# Adjusting the biaxial strain in the (0001) plane to set the density of Zr2HfPb3O9 (P3m1)

This section describes a search: at which biaxial strain in the (0001) plane does the density of Zr2HfPb3O9 (P3m1) come to 8.82 g/cm³, within 0.02 g/cm³? The calculations were done with PBEsol, using CP2K 2026.2. We can run the calculation at -1.5, 0, +1.5 and +3 %, and at no other setting.

Our starting point is 0 %, which gives 8.67 g/cm³. The result so far is too low, and stretching a crystal usually lowers its density. On that basis the search continues with -1.5 %, which returns 8.81 g/cm³. Since this is within the tolerance, we stop here.